The aim was to find which of 8 crystals of three elements has a formation energy of -0.479 eV/atom to within 0.080 eV/atom. Candidates were calculated one after another with VASP at the PBEsol level.

Earlier calculations provide the mean nearest-neighbour distance for every candidate. These values are given below.

| candidate | mean nearest-neighbour distance (Å) |
|---|---|
| TaWN2 (P-3m1) | 2.1933 |
| In4Ni3Au (P3m1) | 2.5766 |
| Ta4Co7Ni (C2/m) | 2.4744 |
| Fe6Co5Pd (Pmmm) | 2.4267 |
| TlAuP2 (R3m) | 2.4356 |
| Sc7AlN8 (C2/m) | 2.1906 |
| TiMoN2 (Cc) | 2.1297 |
| Zn2SiO4 (Cmmm) | 1.8172 |

For crystals of three elements, earlier results indicate that the formation energy is mostly higher when the mean nearest-neighbour distance is larger. This relation was applied in selecting the candidates.

1. For TlAuP2, the first candidate, the formation energy was calculated as 0.284 eV/atom.
2. This result is too high, so a crystal with a smaller mean nearest-neighbour distance was chosen next: TaWN2, whose mean nearest-neighbour distance is 2.1933 Å. It gave -0.772 eV/atom.
3. As the value was too low, Fe6Co5Pd was taken next because of its larger mean nearest-neighbour distance of 2.4267 Å. A value of 0.015 eV/atom was obtained.

The search was ended without a match after three runs. From the results obtained and the rule used to guide the search, the wanted crystal would be expected to have a mean nearest-neighbour distance between 2.1933 Å and 2.4267 Å, but none of the untried candidates falls within this interval. The closest value was found for TaWN2, at -0.772 eV/atom.